## Exercise: screening crystals of 5 elements for a target band gap

Our target is a band gap of 0.77 eV, with a tolerance of 0.09 eV. The candidates are 12 crystals of 5 elements. We compute their band gaps one by one with PBEsol in Quantum ESPRESSO.

We already know the formation energy for every candidate from earlier calculations. They are collected in the following table.

| candidate | structure | formation energy (eV/atom) |
|---|---|---|
| GaIn2SbAsP | Pm | -0.12 |
| ZrHfTi2Pb4O12 | I4mm | -2.50 |
| ZrHfW2N4O4 | P1 | -1.85 |
| La4Al12CuAgAu2 | I4mm | -0.57 |
| NaY3TeSeS3 | P-6 | -1.34 |
| Al3GaSbAs2P | Pm | -0.33 |
| Al3GaIn4As4P4 | P1 | -0.32 |
| Sc4Al3GaIn2N10 | Cm | -1.17 |
| Y4Mg2Ni2CuAg | Amm2 | -0.33 |
| Al2Ga2InAs3P2 | Pm | -0.35 |
| Al3Ga2InPN5 | Cm | -0.64 |
| TiZnCdSnO6 | R3 | -1.95 |

Among crystals of 5 elements, a higher formation energy mostly goes with a smaller band gap. This is known from earlier results. It helps us choose the next candidate. We start with TiZnCdSnO6. The calculation gives 2.34 eV. The last result lies above the target. We pick Al2Ga2InAs3P2, since its formation energy of -0.35 eV/atom is higher. Its result is 0.74 eV. The value matches the target within the tolerance. This crystal is the one sought, found after two runs.